Target: a maximum zone-centre phonon frequency without LO shift of 622.84 cm⁻¹ ± 1.00 cm⁻¹ for Li3N (P6_3/mmc), by adjusting the biaxial strain in the (10-10) plane. Calculations: LDA, Quantum ESPRESSO. Settings available for runs: 0, +0.75, +1.5 and +2.25 %. Intermediate values are not covered.

Starting at 0 %, the result is 641.38 cm⁻¹. +1.5 % is tried next and gives 622.79 cm⁻¹. It was the only direction left, because the first run used an extreme setting and its value was too high.

This matches the target of 622.84 cm⁻¹ within tolerance. The search stops after two runs. Between the runs, exactly 622.84 cm⁻¹ corresponds to about +1.496 %.